### Searching crystals of space group I4/mmm for a given volume per atom

Calculations with MACE-MPA-0 in MACE 0.3.16 are run on 15 crystals of space group I4/mmm in turn. The aim is a volume per atom of 10.619 Å³. The tolerance is 0.900 Å³.

The table below gives the known mean atomic mass of each candidate.

```
candidate    mean atomic mass (u)
Li2PbSb2O7                  48.05
Zn2CdO3                     48.53
Ba2ZrTe4                   125.18
CaGa2Si2                    47.14
CaMn2Ga2                    57.88
SnBi4                      190.93
La2Bi                      162.27
Na2SnBi5                   151.20
HfTa2C3                     96.07
TiGe2                       64.38
Sr4N2O                      56.36
La2Mn2Se2O3                 65.96
VCo3                        56.94
HfZn3                       93.66
HfV3N4                      48.42
```

Among crystals of space group I4/mmm, a higher mean atomic mass mostly goes with a larger volume per atom. The search uses this to choose the next candidate.

The search begins with HfV3N4, which gives a volume per atom of 9.546 Å³.

The result lies below the target. The search moves to a higher mean atomic mass. The next candidate is Sr4N2O, with 56.36 u. It yields 21.822 Å³.

The value is too high. Zn2CdO3 is calculated next, because its mean atomic mass of 48.53 u is lower. The result is 11.462 Å³.

The target of 10.619 Å³ is met by this crystal. The search stops after three runs.